We now use VASP and r2SCAN+rVV10 to find out at what shear strain between [100] and [001] the band gap of Al4SeC2S (I-4) comes to 1.73 eV, allowing a tolerance of 0.01 eV. A separate method, r2SCAN, was used to relax the crystal structures before these calculations were run. You cannot pick any setting you like, though. A run can be carried out at 0, +1.8, +3.6 and +5.4 % only.

The first run, at 0 %, gives 1.83 eV. Our first run sat at one end of the range of settings, and the value it gave was too high. The only way forward is towards the other end, so we try +1.8 % next and obtain 1.80 eV. A straight line through the last two runs reaches the target at about +6.0 %. The nearest setting available is +5.4 %, which gives 1.65 eV. A linear estimate from the last two runs points to about +3.5 %. The nearest setting we can use is +3.6 %, and it gives 1.73 eV. That is close enough. The answer is +3.6 %, giving 1.73 eV, found in four runs.